## Screening crystals of space group Pmm2 for a target minimum direct gap

We screen 11 crystals of space group Pmm2 for a minimum direct gap of 2.400 eV, within 0.200 eV, calculating one candidate after another with HSE06@PBE in GPAW. Before the calculations, each structure was relaxed with PBEsol.

Known values of the mean atomic mass for the candidates:

| candidate | mean atomic mass (u) |
|---|---|
| CaHgAsI | 110.6 |
| AlGa3Sb2As2 | 78.7 |
| Al5InSb6 | 81.7 |
| CaCdAsI | 88.6 |
| CsLiTa2O6 | 59.8 |
| Cd6Te2SeS3 | 92.1 |
| CaZnAsI | 76.8 |
| KNaHf4Bi2O12 | 69.3 |
| W3MoO12 | 52.5 |
| HfPbSO2 | 89.9 |
| Zr2HfGeO8 | 46.8 |

Earlier results for crystals of space group Pmm2 show that those with a higher mean atomic mass mostly have a smaller minimum direct gap, which guides the choice. The search begins with CaCdAsI, at 2.050 eV. Too low, so we move to a lower mean atomic mass: Al5InSb6, with 81.7 u, gives 1.746 eV. With Al5InSb6, the result moved away from the target despite its mean atomic mass. The mean atomic mass is thus only a partial guide, and the search proceeds. To raise the result, CaZnAsI is chosen for its lower mean atomic mass of 76.8 u. It gives 2.351 eV. This crystal satisfies the target within tolerance and is the one sought.